### Which of the crystals of space group P31m has the desired elastic constant C12?

One at a time, 11 crystals of space group P31m are examined with PBE in VASP 6.6.1 to find a crystal whose elastic constant C12 comes to 91 GPa, within 5 GPa. The table below lists the candidates together with their formation energy, as obtained in earlier calculations.

```
candidate,formation energy (eV/atom)
Si5PbC6,0.071
TiWN,-0.852
Si5Sn,0.099
Sc5AlN6,-1.682
Si5SnC6,-0.064
Al3Ga2InSb6,-0.145
Al5GaN6,-1.253
ZrSi5C6,-0.183
Zn3Si2GeN6,-0.307
Cd6TeSe2S3,-0.580
Al3Ga2InP6,-0.483
```

In crystals of space group P31m, as earlier calculations show, a higher formation energy mostly coincides with a lower elastic constant C12. The search takes this tendency as its guide.

1. The search starts with Zn3Si2GeN6, which gives 109 GPa.
2. The result exceeds the target, and the search turns to a higher formation energy. The choice is Si5SnC6, at −0.064 eV/atom, which yields 98 GPa.
3. Linear estimation gives a formation energy of about 0.091 eV/atom for the target. Among the candidates left, Si5Sn lies nearest at 0.099 eV/atom, and its result is 42 GPa.
4. Since the value is too low, the next candidate should have a lower formation energy. Si5PbC6, with 0.071 eV/atom, gives 93 GPa.

This crystal is therefore the one sought, and the search ends here.